Band gap across crystals that contain aluminium: a screening study

Among 10 crystals that contain aluminium, the search is for one with a band gap of 1.24 eV within 0.08 eV, using MS2 calculations in VASP 6.6.1, one candidate at a time.

From earlier calculations, the formation energies of the candidates are as follows.

```
candidate             formation energy (eV/atom)
Y2AlInN4 (I-4m2)                          −1.047
ScAl2Ga2N5 (R3m)                          −1.110
AlAgSe2 (I-42d)                           −0.634
ScAl2In2N5 (R3m)                          −0.818
Al2Ir (antifluorite)                      −0.639
MnAl (CsCl type)                          −0.255
Al3WN4 (P-6m2)                            −0.796
AlSb2As3 (I-4m2)                           0.098
Al3InSbP3 (Pmm2)                          −0.440
AlAgSeS (I2_12_12_1)                      −0.718
```

For crystals that contain aluminium, earlier results point to a link: a higher formation energy usually comes with a smaller band gap. The search uses this as a guide.

The search opens with AlAgSe2, which gives 1.67 eV. This is too high, so a crystal with a higher formation energy is next: Al3InSbP3, with −0.440 eV/atom. It gives 1.18 eV. With this result, the crystal sought has been found.